We wish to determine the biaxial strain in the (010) plane for which Si3SnO8 (Immm) has a strain normal to the plane of 1.434 %, allowing a tolerance of 0.100 %. Each trial is a calculation with r2SCAN+D3(BJ)-ATM, carried out in the unnamed code. The admissible settings for a run are -3, -1.5, +1.5 and +3 %. No other values can be treated.

The first run, at -1.5 %, gives 0.671 %. As the value found so far is too low and a crystal that is stretched in a plane usually gets thinner across it, the search continues with -3 %. The result at this setting is 1.373 %. The result therefore meets the target within the tolerance. In total, two runs were needed.